### Finding a target minimum direct gap among crystals that contain hydrogen

Which of 10 crystals that contain hydrogen has a minimum direct gap of 2.2 eV, within 0.2 eV? We calculate the minimum direct gap with G0W0@PBE in ABINIT 10.8.3, one candidate at a time. PBEsol supplies the relaxed structures on which these calculations rest. Our starting point is the mean atomic mass of each candidate, listed below.

```
candidate     structure  mean atomic mass (u)
CuH            wurtzite                 32.28
KH            rock salt                 20.05
Ca2HN             P-3m1                 23.79
SrGaSiH            P3m1                 46.61
MgHF       half-Heusler                 14.77
CsH           CsCl type                 66.96
SrH2           fluorite                 29.88
CdHF       half-Heusler                 44.14
NaMgHBr2           Pmmm                 41.62
NaH           rock salt                 12.00
```

For crystals that contain hydrogen, earlier results link a higher mean atomic mass to a smaller minimum direct gap in most cases. We let this steer the search.

We start with KH, whose minimum direct gap comes out at 6.1 eV.

The value is too high. Next comes SrGaSiH, whose mean atomic mass of 46.61 u is higher, and it gives 1.7 eV.

Linear estimate: a mean atomic mass of about 43.59 u. Among the remaining crystals, CdHF (44.14 u) comes nearest, and its result is 3.7 eV.

After three runs, we stop the search. The rule and the results point to a mean atomic mass between 44.14 u and 46.61 u, and no candidate we have not yet tried lies in that window. SrGaSiH comes closest, with 1.7 eV.